In this exercise, we search 11 crystals of space group P6_3/mmc for one with a band gap on the k-point mesh of 4.63 eV, to within 0.20 eV. Each candidate is calculated separately with PBE+U in VASP. Zero stands for any gap under 0.1 eV.

The following table gives the known mean atomic mass for each candidate.

| candidate | mean atomic mass (u) |
|---|---|
| Sr3MnSb2O9 | 47.0 |
| Mg4InFeO7 | 29.2 |
| Gd2OsRe3 | 177.2 |
| Rb3Cr2F9 | 38.0 |
| LuZn4FeO7 | 46.5 |
| CsFeF3 | 49.1 |
| GdZn9Ag2 | 80.1 |
| K3ZnNi2F9 | 31.4 |
| EuCd4Ni4 | 92.9 |
| Gd2Al3Ni | 75.7 |
| Cs3ZnFe2F9 | 49.8 |

To choose the next candidate, we use a trend seen in earlier results for crystals of space group P6_3/mmc: those with a higher mean atomic mass mostly have a smaller band gap on the k-point mesh. Starting with LuZn4FeO7, we get a band gap on the k-point mesh of 0.91 eV. The value is too low, so we choose K3ZnNi2F9, which has a lower mean atomic mass of 31.4 u. The calculation gives 4.73 eV. That meets the target of 4.63 eV within the tolerance, so this is the crystal we wanted.